This section looks for the biaxial strain in the (11-20) plane at which GeSn4Te4S (R3m) has a mean nearest-neighbour distance of 2.972 Å. A deviation of 0.001 Å is allowed. The calculations use PBE in VASP 6.6.1. We were limited to runs at 0, +1, +2 and +3 %.

The search begins at 0 %. Here the result is 2.983 Å. A value above the target at the end of the range leaves only one direction open. The run with +2 % comes next and gives 2.974 Å.

The last step was in the right direction. More of the same change is needed. The run at +3 % gives 2.972 Å. This is within the tolerance. The search is complete.

All runs are collected in the following table. They appear in the order in which they were done.

| strain (%) | mean nearest-neighbour distance (Å) |
|---|---|
| 0 | 2.983 |
| 2 | 2.974 |
| 3 | 2.972 |